## Crystals that contain zinc selected by their lattice thermal conductivity at 300 K

The aim is to find, among 10 crystals that contain zinc, a crystal with a lattice thermal conductivity at 300 K of 9.5 W/(m K), allowing 0.6 W/(m K). Calculations with r2SCAN in the unnamed code are done for one candidate after another. For every candidate, the mean atomic mass is known in advance and is given in the following table.

| candidate | structure | mean atomic mass (u) |
|---|---|---|
| ZnCdTeSe | Pmm2 | 96.09 |
| ZnCd3Se4 | P3m1 | 89.81 |
| Zn8SO7 | P3m1 | 41.69 |
| MgZn3Te2Se2 | P3m1 | 79.20 |
| MgZn3S4 | P3m1 | 43.59 |
| Zn3Be2SeS4 | I-4m2 | 42.14 |
| Zn3CdTe4 | Pmm2 | 102.37 |
| MgZnS2 | I-42d | 38.45 |
| ZnCu2SiS4 | I-4 | 43.60 |
| ZnCd2S3 | P3m1 | 64.40 |

Earlier results give a useful pointer here: among crystals that contain zinc, those with a higher mean atomic mass tend, in most cases, to have a lower lattice thermal conductivity at 300 K.

We begin with ZnCu2SiS4, for which the calculation gives 6.5 W/(m K). As the value is too low, the next candidate should have a lower mean atomic mass. For Zn8SO7, with 41.69 u, the calculation gives 19.8 W/(m K). As the value is too high, the next candidate should have a higher mean atomic mass. For MgZn3S4, with 43.59 u, the calculation gives 18.2 W/(m K). The search can be summarised briefly. Its guiding rule and the values found so far indicate a mean atomic mass between 43.59 u and 43.60 u for the wanted crystal. No candidate left to try has a value in that window, and so the search concludes without a result. Across the three runs, the value nearest the mark was 6.5 W/(m K), obtained for ZnCu2SiS4.